# Screening crystals that contain titanium for a target formation energy

Task: among 11 crystals that contain titanium, find one with a formation energy of -0.5334 eV/atom, within 0.0300 eV/atom. Method: PBE+D3(BJ). Program: GPAW. One candidate per run.

Each candidate's mean atomic mass is already available:

| candidate | structure | mean atomic mass (u) |
|---|---|---|
| ZrTi2SnTe8 | C2/m | 110.54 |
| TiSnSe4 | P3m1 | 80.41 |
| TiPtSe2S2 | P-3m1 | 77.50 |
| TiPbI3Cl3 | P3 | 92.76 |
| TiZnO3 | C2/m | 32.25 |
| ZrTiTe4 | Cmc2_1 | 108.25 |
| TiSn3Se6S2 | P3m1 | 78.50 |
| TiPBr | Pmmn | 52.91 |
| TiVTe2Se2 | Pm | 85.33 |
| Ti2NbMoS8 | P-6m2 | 45.09 |
| TiTaW2Se8 | Pmm2 | 102.36 |

The choice uses a trend seen before in crystals that contain titanium. Crystals of this kind with a higher mean atomic mass mostly have a higher formation energy.

1. TiPbI3Cl3 is calculated first. The formation energy is -1.2595 eV/atom.
2. Below the target. Next candidate: ZrTi2SnTe8, with a higher mean atomic mass of 110.54 u. Result: -0.5478 eV/atom.

This is the crystal we were looking for. No further candidate is needed.